### ScInO3 (R3c): setting band gap by biaxial strain in the (10-10) plane

ScInO3 (R3c): the biaxial strain in the (10-10) plane that gives a band gap of 2.81 eV within 0.01 eV is sought. Each run uses PBEsol in the unnamed code. Runs are possible only at -1, -0.5, 0, +0.5 and +1 %.

The first calculation, at 0 %, returns 2.85 eV. The value is above target. To find the direction, a second run at +1 % gives 2.78 eV. Straight-line estimate: +0.57 %. Next run at +0.5 %, the nearest available, returns 2.82 eV. That meets the target of 2.81 eV within tolerance. Search closed after three runs.

The table gives all runs described here, in chronological order.

```
strain (%)  band gap (eV)
0                    2.85
1                    2.78
0.5                  2.82
```